Out of 10 crystals of three elements, I looked for one with a mean nearest-neighbour distance of 2.105 Å, within 0.010 Å. Each candidate was calculated in turn using PBEsol in Quantum ESPRESSO 7.5.

Below is a table of the candidates with their mean atomic mass, which is already known.

| candidate | structure | mean atomic mass (u) |
|---|---|---|
| Ti4CN3 | Cmmm | 31 |
| VZn6Mo | P4/mmm | 67 |
| BeAlNi2 | Heusler | 38 |
| Sr2SeS | R-3m | 72 |
| MnPtAs | half-Heusler | 108 |
| Fe2AsBr | P-6m2 | 67 |
| TiCoCu2 | P4mm | 58 |
| Co2PtIr | I-4m2 | 126 |
| HfTiGe2 | Cmmm | 93 |
| Zn2TeSe | P3m1 | 84 |

Among crystals of three elements, previous results show that the mean nearest-neighbour distance is mostly larger where the mean atomic mass is higher, so the choice was guided by the mean atomic mass.

The calculation for MnPtAs, the first candidate, gives 2.565 Å. As this is too high, a crystal with a lower mean atomic mass was needed, and TiCoCu2, at 58 u, gives 2.448 Å. The value is above the target, so the next candidate has a lower mean atomic mass. This is Ti4CN3 (31 u), which gives 2.106 Å. This is close enough to 2.105 Å to meet the tolerance, so this crystal is the one that was wanted.